The goal: among 14 crystals that contain silicon, find a volume per atom of 24.3 Å³. Within 0.5 Å³ is fine. The volume per atom comes from PBEsol, run in VASP, candidate by candidate. First, the mean atomic mass. We already have it for all of them:

| candidate | structure | mean atomic mass (u) |
|---|---|---|
| Y2HfSiO7 | Cm | 45 |
| HfTaSi4 | F222 | 79 |
| TiCo4Ni3Si4 | Pm | 48 |
| MnCoRuSi | F-43m | 61 |
| MoSiN2 | P4/mmm | 38 |
| Zr2HfSiO8 | R-3m | 43 |
| Ti5NiSi2B | Amm2 | 41 |
| CdAgAuSiS4 | I-4 | 72 |
| WSiGe | F222 | 95 |
| Sr2Au2SiGe | Pmm2 | 112 |
| MnFeCo6Si8 | R3 | 43 |
| Zr2HfNbSi4 | Pmmm | 71 |
| Si3Sn2C | I-4m2 | 56 |
| TiTaSi2 | P-6m2 | 71 |

For crystals that contain silicon, a higher mean atomic mass mostly goes with a larger volume per atom. That is what earlier results show. So it guides our choice.

The first run is Zr2HfSiO8, and it gives 10.1 Å³. The value is too low, so we move to a higher mean atomic mass. We take Sr2Au2SiGe (112 u) and get 24.2 Å³. Good. This is the crystal we wanted.